We look for the strain along [1-100] under uniaxial stress that brings the mean nearest-neighbour distance of Hf3Nb2N5 (R-3m) to 2.2294 Å, within 0.0002 Å, using r2SCAN calculations in VASP 6.6.1. We can compute the crystal only at -1, -0.5, 0, +0.5 and +1 %.

A first calculation at +0.5 % yields 2.2289 Å.

The current value is too low. It is known that stretching a crystal usually moves its atoms apart, so the search shifts to +1 % and finds 2.2294 Å.

This result lies close enough to the target of 2.2294 Å, and the search ends after two runs.